### Adjusting the biaxial strain in the (010) plane to set the volume per atom of YSc2AlN4 (C2/m)

The question here is which biaxial strain in the (010) plane brings the volume per atom of YSc2AlN4 (C2/m) to 11.2 Å³ within 0.1 Å³, and we address it with PBEsol in VASP. Runs were possible at -1, 0, +1 and +2 % and at no other settings, which limits the question to these points.

We begin at +2 %, which yields 11.7 Å³. The value so far was too high. Because stretching a crystal usually gives it more volume, the next run used 0 %, which gave 11.4 Å³. A straight line through the last two runs reaches the target at about -1.3 %. The nearest available setting is -1 %, which gives 11.2 Å³. The result falls within the tolerance, which ends the search after three runs.